To find which of 14 crystals of space group R3m comes within 20.0 K of a Debye temperature of 350.0 K, I ran MACE-MPA-0 in MACE for one candidate at a time. The mean atomic mass of each candidate is already known and is listed below.

| candidate | mean atomic mass (u) |
|---|---|
| GdAgS2 | 82.31 |
| In7Sb3P4 | 92.35 |
| YSc2Al2N5 | 30.28 |
| GeS | 52.34 |
| Cr3PO7 | 27.18 |
| Ga2In3Sb5 | 109.27 |
| Mg2TeSe | 63.80 |
| Cu2BiCl | 92.88 |
| MgScGaO4 | 29.00 |
| Li2Ga2CdSn | 64.07 |
| AlGa2InSb4 | 96.04 |
| Zn3CdSe2S2 | 66.33 |
| ZrHf2NbO8 | 55.76 |
| AlInBi2 | 139.94 |

The choice of candidates rests on earlier results for crystals of space group R3m: those with a higher mean atomic mass mostly have a lower Debye temperature. The first candidate is Mg2TeSe, with a Debye temperature of 219.6 K. Below the target. YSc2Al2N5 has a lower mean atomic mass, 30.28 u, and gives 768.3 K. The last two results give a linear estimate of about 55.83 u for the mean atomic mass. Among the remaining candidates, ZrHf2NbO8 is nearest at 55.76 u. It gives 504.6 K. The search is finished without a match. Going by the results so far and the rule that guided the search, the mean atomic mass of the wanted crystal should lie between 55.76 u and 63.80 u, and none of the untried candidates lies in that range. The closest result was that of Mg2TeSe, at 219.6 K. This took three runs in total.